The aim is a crystal with a mean nearest-neighbour distance of 2.045 Å, within 0.010 Å, chosen from 14 crystals that contain platinum. Candidates are calculated one by one with PBEsol in VASP. What I have to start with is the mean atomic mass of each candidate, listed below.

```
candidate         structure  mean atomic mass (u)
Co2Pt2SiSn3              Pm                 111.5
Fe3Ni4Pt               Pmmm                  74.7
BaPtSn                P2_13                 150.4
NiPt3Si3Ge               Pm                 100.1
Cu2AgPt               I-4m2                 107.5
Na2ZnPt              P4/mmm                  76.6
FeCoNiPt               P2/m                  92.1
Ni2PdPtSi2Ge2            Pm                  77.5
CoNiPt6Si8               Cm                  94.5
PtRhSi         half-Heusler                 108.7
PtRu2                 P-62m                 132.4
FeCoPt2                Pmmm                 126.2
Sr2NiPtO6             P-3m1                  52.5
LiPt5                P6/mmm                 163.7
```

Earlier results for crystals that contain platinum show that those with a higher mean atomic mass mostly have a larger mean nearest-neighbour distance. I use this to guide my choice.

Starting with Co2Pt2SiSn3, I get 2.490 Å.

That is too high, so I turn to a crystal with a lower mean atomic mass: Sr2NiPtO6, at 52.5 u. It gives 2.049 Å.

The result lies within the tolerance of the target, which makes this the crystal I wanted.